We want the share of Cl replaced by H at which KCl (rock salt) has a lattice parameter a of 6.19 Å, give or take 0.02 Å, and find it with PBEsol in Quantum ESPRESSO 7.5. The runs are restricted to 0, 25, 50, 75 and 100 %. No other settings can be used.

The search begins with a run at 0 %, giving 6.22 Å.

The first setting tried sits at the edge of the range, and the result was too high. Only settings on one side are left to try. 25 % comes next and yields 6.14 Å.

No setting meets the tolerance. The target of 6.19 Å lies between the results for 0 % and 25 %, which are neighbours among the available settings, but neither is close enough. The nearer of the two is 0 %, at 6.22 Å. A straight line between the two results reaches the target at about 9 %.